At which biaxial strain in the (0001) plane does the maximum zone-centre phonon frequency without LO shift of MgCO3 (R-3c) come to 1452 cm⁻¹, within 1 cm⁻¹? Runs with PBEsol in VASP were made to find out. The set of settings was fixed in advance at -1, -0.5, 0, +0.5 and +1 %, so runs could be made at these values only.

The first run, at 0 %, gave 1448 cm⁻¹.

Too low so far. One run alone could not show the direction, and a second was made at -0.5 %, with 1452 cm⁻¹. The value lay within the tolerance, which ended the search.